The task was to find the biaxial strain in the (100) plane that brought the in-plane stress of SiO2 (rutile) to 5.206 GPa, within 0.500 GPa. Each run was a PBE calculation done in SIESTA. We restricted ourselves to -1, -0.5, +0.5 and +1 %, because no calculations could be carried out at any other setting.

We began with a run at -1 %, which gave -5.510 GPa. We were too low at this stage. Since more stretching needs more tensile stress, we moved to +0.5 %, on the side that should correct this. That run gave 2.765 GPa. A straight line through the last two runs reached the target at about +0.94 %. The nearest setting available was +1 %, which gave 5.393 GPa. That result fell within the tolerance of the target, and we ended the search after three runs.